Finding a crystal with a given density of states near the Fermi level among films that contain tungsten

The target is a density of states near the Fermi level of 1.13 states/eV per atom with a tolerance of 0.03 states/eV per atom, among 13 films that contain tungsten. Calculations use PBE in GPAW 26.7.0, one candidate at a time. The table lists the mean nearest-neighbour distance of each candidate, taken from earlier calculations.

```
candidate         crystal structure                     film  mean nearest-neighbour distance (Å)
Pt2W5Si5Ge3(100)                  –   8 Å, Pt at the surface                               2.6044
WSiC2(11-20)                   P3m1                    4.7 Å                               1.8760
TaNbWGe6(001)                     –   14 Å, W at the surface                               2.6002
WMo6(001)                      C2/m                   15.7 Å                               2.6542
W3MoSi8(010)                   Cmmm                    3.9 Å                               2.5188
NbWMo(001)                     Cmcm                    6.8 Å                               2.7127
W2MoSi3Ge3(010)                  Cm                    9.3 Å                               2.5677
Al4W(110)                      I4/m                   13.9 Å                               2.6747
W2SeO3(100)                       –  10 Å, Se at the surface                               2.0494
TiW5(010)                      Cmmm                   13.5 Å                               2.7050
TaWMo(11-20)                   P3m1                   11.3 Å                               2.7076
Ta2WMoSi8(010)                 Cmm2                   12.0 Å                               2.5634
Nb2W2Mo(100)                   C2/m                    6.6 Å                               2.6388
```

The choice follows a trend from earlier results for films that contain tungsten: where the mean nearest-neighbour distance is larger, the density of states near the Fermi level is mostly higher as well.

The first candidate is TaWMo(11-20), with a density of states near the Fermi level of 0.67 states/eV per atom. The value is too low. Moving to a larger mean nearest-neighbour distance, we take NbWMo(001), whose mean nearest-neighbour distance is 2.7127 Å, and obtain 1.15 states/eV per atom. The result meets the target, so this crystal ends the search.